Runs with PET-MAD-S 1.6 in UPET determine at which biaxial strain in the (001) plane the in-plane stress of Sr2Pd3PtAs4 (Cm) comes to 1.6 GPa, within 0.3 GPa. Calculations can be run at -2.4, -1.2, +1.2 and +2.4 % only.

The first run, at +2.4 %, gives 2.9 GPa.

So far the result is too high, and because more stretching needs more tensile stress, the search moves to -1.2 %: -1.7 GPa.

The last two runs, joined by a straight line, put the target at about +1.4 %. The run at +1.2 %, nearest available, gives 1.5 GPa.

The target is met at +1.2 % with 1.5 GPa, after three runs.

The following table collects the runs in the sequence in which they were performed.

```
strain (%)  in-plane stress (GPa)
2.4                           2.9
-1.2                         -1.7
1.2                           1.5
```